# Target electron affinity of BaSe (rock salt) and the corresponding thickness of a film with (110) faces

The question is at which thickness of a film with (110) faces the electron affinity of BaSe (rock salt) comes to 2.19 eV, within 0.02 eV. It was answered by calculations with PBE using GPAW. Only the values 4.7, 9.4, 14.1 and 18.9 Å can be sampled in the calculations.

A first run was made at 9.4 Å and gave 2.01 eV. As the value was too low and the direction of change was not yet known, a second run was made at 4.7 Å. It gave 1.81 eV. Since the last step led away from the target, the setting was changed to 14.1 Å, on the other side, yielding 2.19 eV. The target of 2.19 eV was thus met within the tolerance, and no further runs were made.